Among 11 crystals of space group R-3m that contain oxygen, a crystal with a band gap of 2.955 eV (tolerance 0.100 eV) is sought. Candidates are calculated one after the other with mBJ using VASP. Prior to these calculations, all structures were relaxed using PBE. The candidates are listed below together with their known mean atomic mass.

\begin{tabular}{lr}
\hline
candidate & mean atomic mass (u) \\
\hline
Zr3Hf2O10 & 52.7 \\
K2CdSe2O6 & 40.4 \\
Si4BiSb3O14 & 41.4 \\
KYO2 & 40.0 \\
Pb4BiSb3O14 & 74.0 \\
YAgO2 & 57.2 \\
CsBiO2 & 93.5 \\
NiO & 37.3 \\
RbLi6BiO6 & 30.9 \\
InAgO2 & 63.7 \\
Zr4BiSb3O14 & 52.9 \\
\hline
\end{tabular}

In earlier results for crystals of space group R-3m that contain oxygen, the mean atomic mass and the band gap mostly change in opposite directions: a higher mean atomic mass is accompanied by a smaller band gap. The choice of candidates follows this trend.

1. A first calculation is made for NiO, giving 4.349 eV.
2. Too high a value calls for a higher mean atomic mass, and Zr4BiSb3O14, with 52.9 u, is calculated next, yielding 2.901 eV.

The crystal looked for is thus identified, its result matching the target of 2.955 eV.